Candidates for a target formation energy among crystals of four elements

Among 10 crystals of four elements, a crystal with a formation energy of −1.5646 eV/atom ± 0.0900 eV/atom is sought. Candidates are calculated one by one with PBE in the unnamed code. The volume per atom of each candidate, known from earlier calculations, is listed below.

```
candidate,volume per atom (Å³)
GaInCu2O4 (P-6m2),12.80
Sc2AlInO6 (R3),11.38
HfTiPb2O6 (P4mm),14.04
InGaZnO4 (R3m),12.13
HfTiPb2O6 (P4/mmm),13.52
HgPbTeSe (P3m1),39.14
Al4AsPS3 (P-6m2),19.70
GaIn3Cd2O8 (R-3m),13.77
TaSi2Ge2C (P3m1),17.04
MgAu2SiS4 (Pmn2_1),23.39
```

The selection uses a trend seen in earlier results for crystals of four elements: a larger volume per atom mostly comes with a higher formation energy.

1. Run 1: GaIn3Cd2O8, formation energy −1.4655 eV/atom.
2. Since the result exceeds the target, the search turns to GaInCu2O4, whose volume per atom is smaller, at 12.80 Å³. Its result is −1.1601 eV/atom.
3. The result for GaInCu2O4 moved away from the target, against the rule of thumb. The volume per atom is therefore not all that counts. The search continues. Since the result exceeds the target, the search turns to Sc2AlInO6, whose volume per atom is smaller, at 11.38 Å³. Its result is −2.8299 eV/atom.
4. Too low. Moving to a larger volume per atom, InGaZnO4 (12.13 Å³) is calculated next and gives −1.6154 eV/atom.

This crystal satisfies the tolerance for the target value −1.5646 eV/atom, which ends the search after four runs.